## Tuning the mean nearest-neighbour distance of AlGaIn8As10 (Cm) by strain along [010] under uniaxial stress

At which strain along [010] under uniaxial stress does the mean nearest-neighbour distance of AlGaIn8As10 (Cm) reach 2.5582 Å, within 0.0007 Å? This was determined by r2SCAN calculations in VASP 6.6.1. The setting may take the values -2, -1, 0, +1 and +2 % and no others.

At 0 %, the initial calculation yields 2.5676 Å. The result up to this point is too high. Given that stretching a crystal usually moves its atoms apart, the setting -2 % is taken next, and it gives 2.5583 Å. This agrees with the target of 2.5582 Å within the tolerance, and the search ends after two runs.